Calculations with PBE+U in VASP are used to find which of 11 crystals of space group I4/mmm reaches a maximum atomic spin moment of 1.55 μB, within 0.20 μB. We go through the candidates one by one. Earlier calculations give the volume per atom of each candidate. The table below lists these values.

<table>
<tr><th>candidate</th><th>volume per atom (Å³)</th></tr>
<tr><td>NiPb2AsO6</td><td>12.12</td></tr>
<tr><td>SrLa2Ni2O7</td><td>12.78</td></tr>
<tr><td>InCo6O8</td><td>13.76</td></tr>
<tr><td>Mn2Pb3O7</td><td>13.15</td></tr>
<tr><td>V3BiO4F6</td><td>10.26</td></tr>
<tr><td>Li2LaV2O7</td><td>10.88</td></tr>
<tr><td>Rb2NaFe2F7</td><td>16.28</td></tr>
<tr><td>GdTi4Cu8</td><td>14.99</td></tr>
<tr><td>GdMg8Ni4</td><td>17.68</td></tr>
<tr><td>Ba3Co2O6</td><td>15.81</td></tr>
<tr><td>CoNi6O8</td><td>9.65</td></tr>
</table>

We can make use of earlier results for crystals of space group I4/mmm. In those, the volume per atom and the maximum atomic spin moment mostly rise together, so a larger volume per atom points to a larger maximum atomic spin moment.

We begin with V3BiO4F6. Its maximum atomic spin moment comes out as 1.90 μB. The value is above the target. We therefore choose CoNi6O8, which has a smaller volume per atom of 9.65 Å³, and obtain 1.75 μB. CoNi6O8 gives 1.75 μB, and the target is met. In all, two runs were needed.